### A screen of crystals of space group Cmmm by formation energy

The task is to find, among 9 crystals of space group Cmmm, one with a formation energy of −1.022 eV/atom, to within 0.070 eV/atom. Each candidate is calculated separately with PBE in CP2K 2026.2.

Earlier calculations give the mean nearest-neighbour distance for every candidate, as listed below.

| candidate | mean nearest-neighbour distance (Å) |
|---|---|
| TaInO4 | 2.01 |
| Re2MoO9 | 1.88 |
| TiGeSe4 | 2.56 |
| IrRu3O8 | 1.96 |
| Nb3O8 | 1.96 |
| Cr2MoO9 | 1.83 |
| Zr2InCoNi | 2.66 |
| GeTeO4 | 2.00 |
| TiNb | 2.84 |

Within crystals of space group Cmmm, the formation energy has mostly been higher where the mean nearest-neighbour distance is larger, according to earlier results. This rule, limited to crystals of space group Cmmm, steers the choice of candidates.

First calculated is Re2MoO9, and the result is −1.735 eV/atom. The result falls short, and the next choice is GeTeO4, whose mean nearest-neighbour distance of 2.00 Å is larger. It yields −0.950 eV/atom. That is too high, so the next candidate has a smaller mean nearest-neighbour distance: IrRu3O8, with 1.96 Å. It gives −0.980 eV/atom. That is within the tolerance of the target, and this crystal is the one we wanted.